**A search among crystals of space group Cm for a crystal with a given density of states near the Fermi level**

This search looks among 12 crystals of space group Cm for one whose density of states near the Fermi level is 0.37 states/eV per atom within 0.01 states/eV per atom, calculating candidates one by one with PBEsol in CP2K. Before these calculations, the structures had been relaxed with r2SCAN. The mean atomic mass is already known for every candidate and is listed in the table below.

\begin{tabular}{lr}
\hline
candidate & mean atomic mass (u) \\
\hline
Ta2W3N5 & 98 \\
W2MoSi5Ge & 75 \\
Si3SnC4 & 31 \\
Ta2Nb2CN3 & 75 \\
TiSi3C4 & 23 \\
WMoAs2P2 & 82 \\
TaNbN & 96 \\
CdCu2SiSeO3 & 49 \\
VW2Si3 & 84 \\
TiW2Si3 & 83 \\
TaW2Si3 & 105 \\
TaSi3C4 & 39 \\
\hline
\end{tabular}

Previous results for crystals of space group Cm suggest that their density of states near the Fermi level mostly rises with the mean atomic mass, being higher where the mean atomic mass is higher. This relation guided which candidates were tried.

The search starts with CdCu2SiSeO3, for which the density of states near the Fermi level is 0.18 states/eV per atom.

The value falls short of the target, so the next candidate has a higher mean atomic mass. This is VW2Si3, with 84 u, and it gives 0.52 states/eV per atom.

The value exceeds the target, so the next candidate has a lower mean atomic mass. This is W2MoSi5Ge, with 75 u, and it gives 0.10 states/eV per atom.

A linear estimate from the last two results places the target near a mean atomic mass of 81 u, so we take WMoAs2P2, the closest remaining candidate at 82 u, which yields 0.19 states/eV per atom.

With the result too low, the search moves to TiW2Si3, whose mean atomic mass of 83 u is higher, and obtains 0.38 states/eV per atom.

This is the crystal that was sought, and the search ends here.